The question considered is which of 15 films that contain chromium reaches a maximum atomic spin moment of 1.98 μB, with a tolerance of 0.09 μB. The maximum atomic spin moment is computed candidate by candidate, with PBEsol in GPAW. Values of mean nearest-neighbour distance from earlier calculations are available for all candidates and are shown here.

\begin{tabular}{lrrr}
\hline
candidate & crystal structure & film & mean nearest-neighbour distance (Å) \\
\hline
Cr2CN(0001) & P-3m1 & 8.1 Å & 1.8856 \\
CrPtSb2(10-10) & P-3m1 & 3.6 Å & 2.6570 \\
NbCrSi4(0001) & – & 9 Å, Cr at the surface & 2.4961 \\
CrSn2(0001) & P6\_222 & 7.4 Å & 2.8177 \\
CrCuS2(11-20) & R3m & 6.9 Å & 2.2335 \\
TiCrSe2(11-20) & P-3m1 & 5.4 Å & 2.4793 \\
CrCdTeS(11-20) & P3m1 & 7.6 Å & 2.4934 \\
CrPtSbP(10-10) & – & 7 Å, P at the surface & 2.5500 \\
NaCrS2(11-20) & P-3m1 & 5.3 Å & 2.3572 \\
VCrSe2(10-10) & P-3m1 & 6.3 Å & 2.4557 \\
CrNiAs2(11-20) & – & 7 Å, Cr at the surface & 2.3937 \\
CrCo2Si(110) & Heusler & 5.9 Å & 2.3506 \\
CrW2Sn6(0001) & – & 7 Å, W at the surface & 2.8050 \\
CrB(001) & Cmcm & 4.3 Å & 1.9228 \\
CrSi2(0001) & P6\_222 & 4.2 Å & 2.4267 \\
\hline
\end{tabular}

The search draws on a tendency seen in earlier results for films that contain chromium, where those with a larger mean nearest-neighbour distance mostly also have a larger maximum atomic spin moment. For TiCrSe2(11-20), the first crystal calculated, the maximum atomic spin moment is 3.34 μB. As the result exceeds the target, the next candidate should have a smaller mean nearest-neighbour distance. CrB(001), with 1.9228 Å, yields 1.02 μB. A straight line through the last two results puts the target at a mean nearest-neighbour distance of about 2.1531 Å. Of the remaining candidates, CrCuS2(11-20) comes nearest (2.2335 Å) and gives 2.72 μB. The search ended without a match. Taken together, the results so far and the search rule place the wanted crystal at a mean nearest-neighbour distance between 1.9228 Å and 2.2335 Å, but none of the untried candidates falls in that range. The closest result was that of CrCuS2(11-20), at 2.72 μB.